Reaching a target pressure in Os (hcp) by adjusting the uniaxial strain along z

We want to find the uniaxial strain along z at which Os (hcp) has a pressure of 14.1 GPa, give or take 1.0 GPa. To find it, we run PBE calculations in the unnamed plane-wave code. The available settings are limited to -3, -2.5, -2, -1.5, -1, -0.5, +0.5, +1, +1.5, +2, +2.5 and +3 %.

Our first try is at +2 %, which gives -7.7 GPa.

Our current value is too low, and stretching a crystal lowers the pressure in it. The search therefore moves to -0.5 %, which gives 2.1 GPa.

The last two runs, joined by a straight line, put the target at roughly -3.56 %. At -3 %, the closest setting to that, the result is 14.1 GPa.

This is close enough to the target, and no further runs are needed.

Here is a summary of all the runs above, kept in the order in which they were carried out.

| strain (%) | pressure (GPa) |
|---|---|
| 2 | -7.7 |
| -0.5 | 2.1 |
| -3 | 14.1 |